We looked for the share of P replaced by As that brings the density of states near the Fermi level of Fe2P (P-62m) to 0.72 states/eV per atom, with a tolerance of 0.01 states/eV per atom, using r2SCAN in VASP 6.6.1. The structures we used were relaxed beforehand with a different method, PBE. The calculations could be done at 0, 33.3, 66.7 and 100 % only.

At 0 %, the result is 0.61 states/eV per atom.

The value from the first run, at the extreme setting, was too low. With only one direction left to go, we moved on to 33.3 %. This run gave 0.72 states/eV per atom. This meets the target of 0.72 states/eV per atom within the tolerance, which ends the search.